What biaxial strain in the (001) plane brings the band gap of GaInP2 (Pmn2_1) to 1.63 eV? We accept anything within 0.01 eV and find it with HSE06@PBE calculations in GPAW 26.7.0. One thing to keep in mind is that the structures were relaxed with PBE before these calculations were done. The settings we can run are -2.25, -1.5, -0.75 and 0 %, and those are the only ones available to us.

First we try 0 %. The result is 1.54 eV. Since the first run sat at one end of the range and its value was already too low, there is only one direction left to go. So we move to −1.5 %, which gives 1.60 eV. Putting a straight line through the last two results puts the target at roughly −2.25 %. The closest setting is −2.25 %, and there we get 1.63 eV. That is within the tolerance, and the search stops after three runs.